Here, 9 crystals of space group Immm are candidates, and the task is to find one whose bulk modulus is 251.1 GPa, within 7.0 GPa. Bulk modulus is calculated for each in turn with r2SCAN in VASP 6.6.1.

For the candidates, earlier calculations provide the formation energy listed here.

| candidate | formation energy (eV/atom) |
|---|---|
| Ca5Se4S | -2.34 |
| Sc4InN5 | -1.74 |
| Mg5Se4S | -1.50 |
| VPd2 | -0.28 |
| YSc4N5 | -2.14 |
| Sr2CuO3 | -2.34 |
| Ba5Se4S | -2.39 |
| Ni2Mo | -0.04 |
| VNi2 | -0.23 |

For crystals of space group Immm, earlier results indicate that the bulk modulus is mostly higher where the formation energy is higher, which informs the choice of candidate. Starting with Ba5Se4S, the bulk modulus comes out as 39.9 GPa. Ni2Mo follows, as its formation energy of -0.04 eV/atom is higher and the last result was too low. The result is 253.7 GPa. The search is complete, since this crystal's result is within the tolerance.